### Screening crystals that contain phosphorus for a target formation energy

Goal: a formation energy of −0.1683 eV/atom, within 0.0400 eV/atom, among 14 crystals that contain phosphorus. One candidate per run, calculated with PBEsol in CP2K 2026.2. The volume per atom of every candidate is known from earlier calculations and is listed below.

```
candidate    structure  volume per atom (Å³)
Al2Ga2PN3           Pm                  13.1
Ti4P2C           P-62m                  13.4
Al4AsP3          P-43m                  21.3
In5Sb3AsP          R3m                  32.1
B2PN             P-4m2                   8.7
LuPO4         I4_1/amd                  11.5
Zn3P2            P-3m1                  16.3
Mg3P2            P-3m1                  19.9
Al3GaIn6P10         C2                  23.6
In2AsP             R3m                  27.2
Al8In2As5P5         Cm                  23.0
AlGaAsP            R3m                  21.9
Ga2InAs2P         Imm2                  23.9
Al2AsP          Pmn2_1                  22.0
```

For crystals that contain phosphorus, the formation energy is mostly higher where the volume per atom is larger, according to earlier results. The next candidate is chosen on this basis.

Starting with Al2AsP, the result is −0.4717 eV/atom. Too low. A candidate with a larger volume per atom is next, Ga2InAs2P (23.9 Å³), which gives −0.2605 eV/atom. Next, with a larger volume per atom: In2AsP (27.2 Å³), giving −0.1947 eV/atom. This is the crystal being looked for. The search ends after three runs.